Here it is shown how the strain along a shortest lattice vector under uniaxial stress can be found at which the mean nearest-neighbour distance of MoTe2 (single layer) equals 2.7509 Å to within 0.0009 Å. Each run is a calculation with MACE-MPA-0 in MACE. The choice of settings is limited, since a run can be set up only at 0, +1.5, +3 and +6 %.

To begin with, a calculation is made at 0 %. It gives 2.7426 Å. A value that is too low has been obtained. As stretching a crystal usually moves its atoms apart, the next run is made at +1.5 %. This run yields 2.7464 Å. From the last two runs, a straight line gives about +3.3 % for the target. The closest available setting, +3 %, is chosen, and 2.7510 Å is found. The required accuracy has been reached, and the search is finished with three runs.